### Locating a crystal of specified maximum zone-centre phonon frequency without LO shift among crystals of space group R3m

Candidates are drawn from 10 crystals of space group R3m, and for each in turn the maximum zone-centre phonon frequency without LO shift is calculated with vdW-DF-C09 in SIESTA. The aim is a value of 352 cm⁻¹, within 20 cm⁻¹. The mean nearest-neighbour distance of each candidate is known from earlier calculations and is listed below.

| candidate | mean nearest-neighbour distance (Å) |
|---|---|
| MoS2 | 2.409 |
| CoPtSeO | 2.058 |
| BiAs | 2.856 |
| GaBP2 | 2.087 |
| In2TeSe | 2.764 |
| BiSbTe3 | 3.092 |
| Al2PN | 2.043 |
| ZnCdTe2 | 2.712 |
| ZnSiN2 | 1.788 |
| InBSbP | 2.213 |

Earlier results for crystals of space group R3m show that those with a larger mean nearest-neighbour distance mostly have a lower maximum zone-centre phonon frequency without LO shift. This guides the choice of candidate. For BiAs, the first candidate, the maximum zone-centre phonon frequency without LO shift comes out at 150 cm⁻¹. The value lies below the target, so ZnCdTe2, whose mean nearest-neighbour distance of 2.712 Å is smaller, is calculated next, giving 178 cm⁻¹. A straight line through the last two results puts the target at a mean nearest-neighbour distance of about 1.817 Å. Of the candidates left, ZnSiN2 comes nearest (1.788 Å), and it gives 992 cm⁻¹. The straight line through the two most recent results meets the target at a mean nearest-neighbour distance of about 2.514 Å. Nearest of the rest is MoS2, at 2.409 Å, with a result of 462 cm⁻¹. The search ended without a match. On the results so far and the rule that guided the search, the wanted crystal should have a mean nearest-neighbour distance between 2.409 Å and 2.712 Å, but none of the untried candidates falls within that range. The closest result was that of MoS2, at 462 cm⁻¹.